### Finding the pressure that gives AlInSbP (Pmm2) the wanted band gap

At what pressure does the band gap of AlInSbP (Pmm2) come to 1.311 eV (within 0.008 eV)? To find out, we ran B3PW91 calculations in PySCF. The crystal structures had been relaxed with r2SCAN before these calculations. The available settings are 0, 0.5, 1 and 2 GPa, and no others can be run.

At 0 GPa, the first calculation gives 1.245 eV.

The first run already used the setting at one end of the range, and the result came out too low. That leaves only the settings on one side, so the next run uses 1 GPa, which gives 1.297 eV.

We are closer but not yet there, so the next run goes further, to 2 GPa. It gives 1.336 eV.

This search finishes without a setting inside the tolerance. The closest result is 1.297 eV, from 1 GPa. The target of 1.311 eV falls between the results of the neighbouring settings 1 GPa and 2 GPa, and a straight-line estimate places it near 1.36 GPa.